# Finding a crystal with a given band gap among crystals of space group I-4

Among 14 crystals of space group I-4, the task is to identify a crystal whose band gap equals 6.8 eV within 0.1 eV. Each candidate in turn is calculated with PBEsol in GPAW. The crystal structures used here had been relaxed beforehand with PBE. The known values of the mean atomic mass for the candidates are collected in the following table.

```
candidate	mean atomic mass (u)
VInCd2As4	86.3
GaTlCu2S4	66.2
GaCu2BS4	42.0
LaScTaNbO8	48.8
SiCO4	17.3
Ag2SnPbSe4	107.2
ZrHfTi2O8	41.1
MgCu2SnS4	49.8
BaCaTiSnO6	44.0
SrZrTiPbO6	53.0
BaSrZrSnO6	53.1
Si5GeN8	23.2
AlGaAg2Te4	102.9
Al4GaP5	33.3
```

Earlier results suggest a useful rule for crystals of space group I-4: where the mean atomic mass is higher, the band gap is mostly smaller. The search followed this rule in choosing candidates.

1. The first candidate is SrZrTiPbO6, and its band gap comes out as 2.5 eV.
2. This is too low, so a crystal with a lower mean atomic mass is tried next: SiCO4, whose mean atomic mass is 17.3 u. It gives 6.8 eV.

With this result the search is complete: this crystal is the one that was looked for, and it took two runs to find it.